To find an elastic constant C44 of 40.10 GPa, within 1.00 GPa, among 10 crystals that contain gallium, I ran r2SCAN calculations in VASP 6.6.1 for one candidate after another.

From earlier calculations, the volume per atom is already available for all candidates:

```
candidate           volume per atom (Å³)
Al4GaAs3P2 (I-4m2)                  21.8
GaIn2P3 (P3m1)                      23.9
GaIn2Sb2P (I-4m2)                   29.8
GaSb (wurtzite)                     28.8
GaAgHg2Se4 (I-42m)                  27.2
Ga2InP3 (P3m1)                      22.0
GaIn2N3 (P3m1)                      14.2
GaHgSbSe (R3m)                      29.2
Ga2InAs3 (I-4m2)                    24.6
Ga4SbP3 (P6_3mc)                    22.2
```

The choice of the next candidate is guided by earlier results for crystals that contain gallium, in which a larger volume per atom mostly coincided with a lower elastic constant C44. The first candidate is GaIn2Sb2P, with a calculated elastic constant C44 of 37.99 GPa. The value is too low. Moving to a smaller volume per atom, the next candidate was GaHgSbSe, with 29.2 Å³, and it gave 21.80 GPa. For GaHgSbSe, the outcome departed from the target instead of approaching it, indicating that the volume per atom is only a rough guide. Since the result is below the target, I chose a crystal with a smaller volume per atom, namely Ga4SbP3 (22.2 Å³), which gave 40.56 GPa. The result agrees with 40.10 GPa, which identifies this crystal as the one sought.